At which pressure does the mean nearest-neighbour distance of CdHgS2 (P3m1) reach 2.457 Å, within 0.003 Å? We answer this with Stillinger-Weber calculations in LAMMPS. The available settings are 0, 2, 4 and 6 GPa. Runs at any other setting are not possible.

The first run, at 0 GPa, gives 2.529 Å. So far the result is too high. Because pressure usually brings the atoms closer together, the next setting is 4 GPa. It gives 2.480 Å. Fit a straight line to the last two points. It predicts the target at about 5.9 GPa. So we try 6 GPa, which gives 2.459 Å. It is within the tolerance. So three runs were enough to reach the target.